We want the volume per atom of HfO2 (P4_2/nmc) to be 10.94 Å³, give or take 0.03 Å³. The setting we change is the pressure. Each run is an r2SCAN calculation in the unnamed code. Keep the available settings in mind. They are -2, -1, 0, 0.3, 0.7, 1.5, 3, 5, 7.5 and 10 GPa, and nothing in between.

Our first setting is 0 GPa. It gives 11.10 Å³. With the value too high, we look to what we know: pressure lowers the volume per atom. This points to 0.3 GPa, which gives 11.08 Å³. From the last two runs, a linear estimate puts the target at about 2.40 GPa. We take 3 GPa, the closest available. It gives 10.93 Å³. Good, that is within the tolerance. No more runs are needed.